# Selecting from crystals that contain tellurium by effective hole mass

We search 11 crystals that contain tellurium for one with an effective hole mass of 0.38 mₑ (to within 0.02 mₑ), calculating candidates one by one with LDA in CP2K 2026.2. For each candidate, the minimum direct gap is already known from earlier calculations:

| candidate | minimum direct gap (eV) |
|---|---|
| Zn4Te3Se (Pmm2) | 1.0 |
| AlInTeSe (P3m1) | 0.4 |
| NaLaTe2 (R-3m) | 1.9 |
| Al2TeSe (P6_3mc) | 1.2 |
| ZnCd2Te2Se (Imm2) | 0.5 |
| MgPbTeSe (P3m1) | 1.3 |
| ScBiSb2Te6 (R3m) | 0.4 |
| Ge2Bi2Te5 (P-3m1) | 0.4 |
| CsLaTe2 (R-3m) | 1.8 |
| Zn5Te2Se2S (Imm2) | 1.0 |
| ScSbTe3 (P3m1) | 0.9 |

Earlier results for crystals that contain tellurium show that those with a larger minimum direct gap mostly have a larger effective hole mass, which guides our choice among them.

We start with ZnCd2Te2Se, which gives 0.13 mₑ. The value is too low, and Zn4Te3Se, having a larger minimum direct gap of 1.0 eV, is therefore examined. It gives 0.19 mₑ. The result is below the target. Next is Al2TeSe, with a larger minimum direct gap of 1.2 eV, giving 0.32 mₑ. The last two results point, on a straight line, to a minimum direct gap of about 1.3 eV. The nearest remaining crystal is MgPbTeSe, with 1.3 eV, giving 0.38 mₑ. That matches the target of 0.38 mₑ, so this is the crystal sought.